Searching antimony-doped crystals for a chosen substitution energy

We are looking for a crystal with a substitution energy of 2.37 eV, within 0.06 eV, among 11 antimony-doped crystals. The substitution energy of each candidate is calculated with PBE in VASP, one by one.

Previous calculations provide a starting point: the change in volume per atom of each candidate, shown here.

```
candidate,crystal structure,defect,change in volume (%)
Hg2SeS,P3m1,"Sb-doped, cell of 36 atoms",1.0
Ga7Te10,R32,"Sb-doped, cell of 34 atoms",1.9
Si3Ge,R-3,"Sb-doped, cell of 32 atoms",1.6
TiTaSi2,Immm,"Sb-doped, cell of 32 atoms",2.4
HfCdAu2Sn2,R3m,"Sb-doped, cell of 24 atoms",0.8
Sn2SeS3,Ima2,"Sb-doped, cell of 24 atoms",0.2
MoSi2,I4/mmm,"Sb-doped, cell of 27 atoms",2.8
Zn5HgSe3S3,P3m1,"Sb-doped, cell of 36 atoms",1.8
Si3Sn,P3m1,"Sb-doped, cell of 36 atoms",0.0
MgZn2HgS4,P3m1,"Sb-doped, cell of 32 atoms",1.9
KBi2,cubic Laves,"Sb-doped, cell of 24 atoms",-0.7
```

Past results for antimony-doped crystals point the way, since a larger change in volume per atom in these crystals has mostly come with a higher substitution energy.

Our first calculation, for Sb-doped Si3Sn, gives 0.45 eV.

That falls short of the target, which points to a larger change in volume per atom. The choice is Sb-doped TiTaSi2, with a change in volume per atom of 2.4 %, and it comes out at 1.02 eV.

The result is below the target, so we turn to a crystal with a larger change in volume per atom, namely Sb-doped MoSi2 (2.8 %), which gives 2.36 eV.

That matches the target of 2.37 eV, so this crystal is the one the search was after.